## Which of the crystals of space group I4/mmm has the wanted elastic constant C44

Among 8 crystals of space group I4/mmm, the aim is one with an elastic constant C44 of 166.2 GPa, within 6.0 GPa. Candidates are calculated one after another with PET-MAD-S 1.6+D3(BJ) in UPET 0.3.1. For each candidate, the volume per atom is known from previous calculations:

| candidate | volume per atom (Å³) |
|---|---|
| Cs5Ca2As3 | 38.4 |
| CsRb4Ca2As3 | 35.8 |
| Ca4CBr4 | 24.3 |
| Cs4RbCa2As3 | 37.9 |
| Sc4GaN5 | 10.8 |
| Ca4CI4 | 28.8 |
| Sc4AlN5 | 10.6 |
| YSc4N5 | 11.9 |

Among crystals of space group I4/mmm, a larger volume per atom has mostly gone with a lower elastic constant C44 in earlier results. That guided the choice here. I started with Cs5Ca2As3. Its elastic constant C44 comes out as 10.7 GPa. The result is below the target, so I took YSc4N5, with a smaller volume per atom of 11.9 Å³. It gives 157.9 GPa. Below the target. Sc4AlN5 has a smaller volume per atom, 10.6 Å³, and gives 188.1 GPa. The value is too high, so a larger volume per atom is needed. Sc4GaN5, at 10.8 Å³, gives 168.0 GPa. That meets the target of 166.2 GPa, and the search stops after four runs.